For Ta (bcc), the goal is a Fermi velocity of 6.29 ×10⁵ m/s, with a tolerance of 0.02 ×10⁵ m/s. The setting to vary is the pressure, and each run is a PBEsol+SOC calculation in GPAW. The structures themselves come from an earlier relaxation with PBEsol. The available runs cover 0, 4, 8 and 12 GPa and nothing in between.

A first run at 0 GPa returns 5.92 ×10⁵ m/s. The search began at one boundary of the settings, where the value proved too low. Moving to the only side left, it tries 4 GPa and finds 6.05 ×10⁵ m/s. Drawing a straight line through the last two points puts the target near 11.4 GPa. The closest setting we can use is 12 GPa, and it yields 6.28 ×10⁵ m/s. This lies close enough to the target to end the search.